**Adjustment of share of Zn replaced by Cd to set the Debye temperature of ZnO (zinc blende)**

The share of Zn replaced by Cd is sought at which ZnO (zinc blende) has a Debye temperature of 280.30 K, with a tolerance of 9.00 K. Calculations with r2SCAN in the unnamed plane-wave code decide the question. Only the settings 0, 25, 50, 75 and 100 % can be computed.

The first run, at 100 %, gives 206.45 K.

With 75 %, the next run gives 242.66 K. This setting was chosen because the first run, made at the outermost available setting, gave a value below the target, which leaves settings on one side only.

A straight line through the last two runs reaches the target at about 49 %. The nearest available setting is 50 %, which gives 281.10 K.

With this result the target of 280.30 K is reached within the tolerance, and the search stops.

The table gives every run in order of execution.

| share replaced (%) | elastic Debye temperature (K) |
|---|---|
| 100 | 206.45 |
| 75 | 242.66 |
| 50 | 281.10 |